Screening crystals of four elements for a target maximum zone-centre phonon frequency without LO shift

Using PET-OMAD-S in UPET, the maximum zone-centre phonon frequency without LO shift is calculated for candidates from 12 crystals of four elements in turn until one lies within 20.00 cm⁻¹ of 358.06 cm⁻¹. The table lists the mean nearest-neighbour distance of each candidate, taken from earlier calculations.

| candidate | mean nearest-neighbour distance (Å) |
|---|---|
| TiAlWC (P-6m2) | 2.2693 |
| Al4SbP2N (Pmm2) | 2.1820 |
| MgCdGe2O6 (R3) | 1.9313 |
| SrHg2AsP (P4mm) | 2.7384 |
| ZrTi2VSi4 (Pmm2) | 2.5597 |
| Ca2CdCuS4 (P4/mmm) | 2.7081 |
| AlIn5As3P3 (P3m1) | 2.5369 |
| Y2Sc3AlN6 (Cm) | 2.1562 |
| Al3CuPtIr (Pmmm) | 2.4607 |
| Al3InSb2As2 (P-4m2) | 2.5738 |
| AlIn5As2N4 (Cm) | 2.1471 |
| GaAgPtRu (F-43m) | 2.6683 |

The candidates are crystals of four elements. For such crystals of four elements, earlier results link a larger mean nearest-neighbour distance with a lower maximum zone-centre phonon frequency without LO shift in most cases. The choice relies on this link.

Starting with GaAgPtRu, the result is 218.15 cm⁻¹.

To bring the value up, Al3CuPtIr is calculated next, with a smaller mean nearest-neighbour distance of 2.4607 Å. It yields 391.28 cm⁻¹.

Fitting a straight line to the last two points gives a target mean nearest-neighbour distance near 2.5005 Å. AlIn5As3P3, with 2.5369 Å, is the nearest candidate left and gives 353.45 cm⁻¹.

With this result the target of 358.06 cm⁻¹ is met, and the search stops after three runs.